PBE calculations in VASP 6.6.1, one candidate at a time, seek a volume per atom of 12.9 Å³ (within 0.8 Å³) among 13 crystals of four elements. The table gives the mean atomic mass, already known, for every candidate.

```
candidate   structure  mean atomic mass (u)
GaInBAs3         P3m1                 70.02
ZrNbSiO6         P3m1                 34.25
ScCo6AsP3       P-6m2                 51.49
BaNbAsO6         P312                 44.57
K2TaNbO6         P4mm                 44.80
AlCoAgIr        F-43m                 96.50
Al5RhWMo       P4/mmm                 64.70
Ga2InAs2N        P3m1                 69.69
ScTaPb2O6        Pmm2                 73.63
KSnAsCl2        P-6m2                 60.73
CaAl2PbO6      P4/mmm                 39.72
YNb2V4Sn6        C222                 91.60
Cs2CdHgCl6      Fm-3m                 79.15
```

In earlier results for crystals of four elements, the volume per atom is mostly larger where the mean atomic mass is higher. Candidates are chosen accordingly.

The first candidate is YNb2V4Sn6, with a volume per atom of 19.7 Å³. This is too high, so a crystal with a lower mean atomic mass comes next: ScTaPb2O6, with 73.63 u. It gives 14.2 Å³. A linear estimate from the last two results places the target near a mean atomic mass of 69.38 u. The closest remaining candidate is Ga2InAs2N, at 69.69 u, giving 21.4 Å³. With Ga2InAs2N, the result moves away from the target despite its mean atomic mass. The search proceeds. To bring the value down, K2TaNbO6 with a lower mean atomic mass (44.80 u) is calculated next: 13.2 Å³. The value falls inside the tolerance, so the search stops with this crystal.